We want the density of TiTa (Cmmm) to be 11.112 g/cm³, within 0.004 g/cm³. The question is which strain along [100] under uniaxial stress gives this. Calculations with PBEsol in GPAW answer it. The runs can be done at -1.5, 0, +1.5 and +3 %. No other settings are possible.

First, a run at +3 %. This gives 11.083 g/cm³.

We have a value that is too low. It is known that stretching a crystal usually lowers its density. This points to +1.5 % as the next setting. That run gives 11.112 g/cm³. This value is close enough to the target of 11.112 g/cm³. The search stops here.